Here the task is to find, among 9 films with (10-11) faces, a crystal with a net spin moment per atom of 0.4 μB, within 0.1 μB. The net spin moment per atom is calculated in GPAW with PBEsol, candidate by candidate. Previous calculations provide the density of states near the Fermi level for all candidates.

| candidate | crystal structure | film | DOS within 0.2 eV of the Fermi level (states/eV per atom) |
|---|---|---|---|
| Fe4GeSn3(10-11) | – | 8 Å, Ge at the surface | 0.89 |
| Fe2Ni(10-11) | CdI2 type | 9.9 Å | 1.21 |
| HfFe6Ge6(10-11) | P6/mmm | 11.3 Å | 0.89 |
| Co6Ir(10-11) | R-3 | 4.2 Å | 1.37 |
| FeSn(10-11) | – | 8 Å, Sn at the surface | 0.92 |
| Fe2O3(10-11) | R-3c | 7.8 Å | 0.64 |
| InFe4Sn3(10-11) | – | 8 Å, In at the surface | 1.00 |
| Fe4Sn3Pb(10-11) | – | 8 Å, Pb at the surface | 0.94 |
| MnAl2B6(10-11) | – | 12 Å, Mn at the surface | 0.30 |

Among films with (10-11) faces, a higher density of states near the Fermi level has mostly gone together with a larger net spin moment per atom in earlier results, and the choice of candidates follows this trend.

The search starts with InFe4Sn3(10-11), which gives 1.0 μB.

This is too high, so a crystal with a lower density of states near the Fermi level comes next: Fe2O3(10-11), with a density of states near the Fermi level of 0.64 states/eV per atom. It gives 0.8 μB.

To bring the value down, a crystal with a lower density of states near the Fermi level is needed. MnAl2B6(10-11), with 0.30 states/eV per atom, gives 0.3 μB.

The value matches 0.4 μB within the tolerance, so this is the crystal sought.